Locating a target elastic constant C11 among crystals that contain vanadium

The search covers 13 crystals that contain vanadium, with an elastic constant C11 of 199 GPa, within 10 GPa, as the aim. One candidate at a time is calculated with PET-OMat-S in UPET 0.3.1. The following table gives, for each candidate, the formation energy obtained in earlier calculations.

| candidate | formation energy (eV/atom) |
|---|---|
| VSiGe (I4mm) | -0.22 |
| VW2N3 (P-6) | -0.52 |
| HfVSiC (P4/mmm) | 0.16 |
| Hf7V (P-6m2) | 0.10 |
| ScVC2 (R-3m) | -0.48 |
| Nb5VN6 (P-6m2) | -1.05 |
| Ti3V3Tl2C2 (P-4m2) | -0.25 |
| VRuSi (half-Heusler) | -0.26 |
| V3Pd3Pt2Ge2 (P3m1) | -0.04 |
| ScVAs2 (R-3m) | -0.75 |
| VCr5Co4 (P4/mmm) | 0.12 |
| V2PN (R-3m) | -0.84 |
| Ti2V2CN (I-4m2) | -0.80 |

Since earlier results for crystals that contain vanadium mostly pair a higher formation energy with a lower elastic constant C11, the search is steered accordingly. The search starts with ScVC2, which gives 416 GPa. Too high. Moving to a higher formation energy, the next candidate is HfVSiC (0.16 eV/atom), which gives 203 GPa. This crystal is therefore the one sought, found after two runs.